### Search over pressure for a chosen lattice thermal conductivity at 300 K of K2SiF6 (Fm-3m)

For K2SiF6 (Fm-3m), the pressure is sought at which the lattice thermal conductivity at 300 K comes to 3.21 W/(m K) (within 0.20 W/(m K)). Calculations with PBEsol in Quantum ESPRESSO 7.5 were used for this. Apart from 3, 6, 9 and 12 GPa, no settings are accessible to the runs.

At 12 GPa, a value of 5.40 W/(m K) is obtained. A result that is too high at the edge of the range leaves only one direction open. Accordingly, 9 GPa was chosen next, giving 4.26 W/(m K). The linear estimate based on the last two points is about 6.2 GPa. Since 6 GPa is the nearest setting that can be used, it was run next and yields 3.23 W/(m K). With this, the tolerance is satisfied and the search was stopped.

The runs are summarized in the following table, in chronological order.

```
pressure (GPa),lattice thermal conductivity at 300 K (W/(m K))
12,5.40
9,4.26
6,3.23
```